Finding a crystal with a given effective hole mass among crystals of three elements

The goal is an effective hole mass of 1.3 mₑ, within 0.1 mₑ, among 12 crystals of three elements. Each candidate is calculated in turn, using revPBE in FLEUR. All crystal structures used here come from an earlier relaxation with PBEsol. Earlier calculations give the band gap of each candidate, listed below.

```
candidate  structure  band gap (eV)
CaZn2N2        P-3m1            0.9
CaBe2P2        P-3m1            0.8
Rb4ICl3        Pm-3m            4.8
Zn3CdTe4          Cm            1.2
Al4Sb3As       I-42m            1.1
Cs2TeCl6       Fm-3m            2.7
ScAlO3           R3c            4.8
CsTlF2        P4/mmm            3.2
CsAgF2        P4/mmm            1.6
Au4SO          P-43m            1.2
Ca2TeS        P4/mmm            1.8
Ca4Te3S        Pm-3m            1.7
```

Guiding the search is a trend seen earlier in crystals of three elements, whose members with a larger band gap mostly show a larger effective hole mass.

Starting from CsTlF2, the calculated effective hole mass is 0.7 mₑ. The value lies below the target. Next is Rb4ICl3, whose band gap of 4.8 eV is larger, and it gives 1.3 mₑ. This crystal is the one sought, so the search ends after two runs.